Tuning the volume per atom of Cs2SiF6 (Fm-3m) by varying the share of F replaced by Cl

At which share of F replaced by Cl does the volume per atom of Cs2SiF6 (Fm-3m) come to 29.102 Å³, within 0.300 Å³? This is found out here by a series of calculations with r2SCAN, carried out in VASP 6.6.1. For this question, the settings at which runs can be carried out are 0, 33.3, 50, 83.3 and 100 %, and no others.

At 33.3 %, the first run gives 22.463 Å³. The result is too low, but with only one run it is not known which way the setting should be changed. A second run is therefore made at 83.3 %, and 29.194 Å³ is obtained. The result is close enough to the target, 29.102 Å³, and no further runs are needed. In total, two runs were made.